## Which of the crystals that contain gallium comes closest to a target band gap?

Which of 16 crystals that contain gallium has a band gap of 0.790 eV, within 0.080 eV? The band gap is calculated with PBE in ABINIT, one candidate at a time.

The table below lists the volume per atom for each candidate, taken from earlier calculations.

```json
[
  {"candidate": "Al3Ga2InN6 (P31m)", "volume per atom (Å³)": 11.85},
  {"candidate": "GaN (rock salt)", "volume per atom (Å³)": 9.74},
  {"candidate": "GaInO3 (R32)", "volume per atom (Å³)": 11.61},
  {"candidate": "GaSbAsN (Pmm2)", "volume per atom (Å³)": 20.12},
  {"candidate": "ScAlGaBP4 (Pm)", "volume per atom (Å³)": 19.18},
  {"candidate": "Y2GaInO6 (P-6m2)", "volume per atom (Å³)": 13.65},
  {"candidate": "GaSb (P4/mmm)", "volume per atom (Å³)": 25.25},
  {"candidate": "AlGaInB3P3N3 (P3)", "volume per atom (Å³)": 12.55},
  {"candidate": "AlGa2SbAs2 (P3m1)", "volume per atom (Å³)": 25.73},
  {"candidate": "ScAlGaN3 (Imm2)", "volume per atom (Å³)": 9.98},
  {"candidate": "GaAlP2 (R3m)", "volume per atom (Å³)": 20.89},
  {"candidate": "Ga10SbAsP8 (Pm)", "volume per atom (Å³)": 21.98},
  {"candidate": "Al2GaP3 (I-4m2)", "volume per atom (Å³)": 20.90},
  {"candidate": "AlGa2As2P (I-4m2)", "volume per atom (Å³)": 22.68},
  {"candidate": "GaSb (zinc blende)", "volume per atom (Å³)": 30.08},
  {"candidate": "Ga2PN (P-4m2)", "volume per atom (Å³)": 16.00}
]
```

We can be guided by a trend seen before in crystals that contain gallium: those with a larger volume per atom mostly have a smaller band gap.

The first candidate is Ga10SbAsP8, and its band gap comes out as 0.270 eV. The result is below the target. The next candidate should have a smaller volume per atom, so we take ScAlGaBP4 (19.18 Å³) and obtain 0.759 eV. That matches the target of 0.790 eV, and the search is complete.